We have 9 crystals of space group Pmm2 and want one whose mean nearest-neighbour distance is 2.6126 Å, give or take 0.0200 Å. We calculate the mean nearest-neighbour distance for one candidate after another with PBE+D3 in SIESTA 5.4.2. The table gives the mean atomic mass of each candidate, which we know from the start:

| candidate | mean atomic mass (u) |
|---|---|
| Ba2Sr3CdO6 | 62.16 |
| AlGa3SbP3 | 56.35 |
| Mg3AsP | 35.76 |
| CsRb6Na5O12 | 39.69 |
| GaIn3Sb2AsP | 95.45 |
| Cs5Rb6NaO12 | 58.01 |
| CsRb3Na2O6 | 44.27 |
| Ga3InSb4 | 101.38 |
| AlGa3SbAs3 | 72.83 |

For crystals of space group Pmm2, earlier results tell us something useful: when the mean atomic mass is higher, the mean nearest-neighbour distance is mostly larger too. So we let the mean atomic mass steer the search.

We try Cs5Rb6NaO12 first and find 2.1815 Å.

That is too low, so we pick a crystal with a higher mean atomic mass: Ga3InSb4, at 101.38 u, which gives 2.7041 Å.

The linear estimate from our last two results points to a mean atomic mass of about 93.79 u. We take GaIn3Sb2AsP, nearest at 95.45 u, and get 2.6159 Å.

Here we find it: this is the crystal we are after.